**Solution: the strain along [1-100] under uniaxial stress needed for a given volume per atom of InGe2SbTe5 (P3m1)**

Problem: find the strain along [1-100] under uniaxial stress for which the volume per atom of InGe2SbTe5 (P3m1) is 31.602 Å³, within 0.010 Å³. Method: calculations with rVV10, carried out in the unnamed code. We are restricted to runs at -1.6, -0.8, 0, +0.8 and +1.6 %.

Starting at 0 %, we obtain 31.518 Å³.

It is known that stretching a crystal usually gives it more volume. Since the value so far is too low, this points the search toward +1.6 %, and that setting gives 31.678 Å³.

From a straight line through the two latest points, the target should be near +0.84 %. At +0.8 %, the nearest possible setting, we get 31.600 Å³.

Since this value lies within the tolerance, no further run is needed.